At which biaxial strain in the (0001) plane does the mean nearest-neighbour distance of Zn5TeC2 (P-62m) reach 2.103 Å, within 0.001 Å? I ran BLYP+D3 calculations in SIESTA to find out. The runs are limited to the following settings: -3, -2, -1 and 0 %.

Starting at 0 % gives 2.110 Å.

Stretching a crystal usually moves its atoms apart. Given that the value is too high, -1 % is the sensible next setting, and it gives 2.103 Å.

Done. At -1 % the result is 2.103 Å, within range of 2.103 Å, after two runs.